# Finding the strain along [100] under uniaxial stress at which Y6AlInN8 (C2/m) reaches a target mean nearest-neighbour distance

Using PBEsol in VASP, we search for the strain along [100] under uniaxial stress at which the mean nearest-neighbour distance of Y6AlInN8 (C2/m) equals 2.3292 Å to within 0.0007 Å. In answering this, we are restricted to the settings at which a run can be made, namely -0.75, 0, +0.75 and +1.5 %.

At −0.75 %, the first calculation gives a value of 2.3203 Å. To correct a value that is too low, we use the fact that stretching a crystal usually moves its atoms apart. It points to +0.75 % as the next setting, for which we find 2.3293 Å.

The result therefore lies close enough to the target of 2.3292 Å, and we stop after two runs. By interpolation between the runs, we can place the exact value of 2.3292 Å at roughly +0.733 %.